Finding the strain along [010] under uniaxial stress at which AlGa3Sb4 (Pmm2) attains a chosen volume per atom

I sought the strain along [010] under uniaxial stress at which the volume per atom of AlGa3Sb4 (Pmm2) reaches 28.674 Å³ within 0.020 Å³, using PET-MAD-S 1.6+D3(BJ) calculations in UPET. Calculations can be carried out only at the following settings: -0.75, 0, +0.75 and +1.5 %.

My first run used 0 % and gave a value of 28.583 Å³. It is known that stretching a crystal usually gives it more volume. As my value so far was too low, I moved to +0.75 %, where the calculation gave 28.684 Å³. With this value inside the tolerance, I stopped the search after two runs in total. If I interpolate between the runs, I obtain about +0.676 % as the setting giving exactly 28.674 Å³.